The density of WS2 (P6_3/mmc) should come to 7.735 g/cm³, within 0.020 g/cm³. The question is which biaxial strain in the (0001) plane achieves this, and GFN1-xTB calculations in tblite settle it. The calculations could be run only at 0, +1.2, +2.4 and +3.6 %.

At 0 %, the first calculation yields 8.037 g/cm³. The value stands too high at this point. Because stretching a crystal usually lowers its density, the right move is clear. The search goes to +1.2 %. There it finds 7.882 g/cm³.

Drawing a straight line through the last two results points to about +2.3 %. The closest setting we can use is +2.4 %. It gives 7.733 g/cm³. That is within the tolerance, so the search ends here.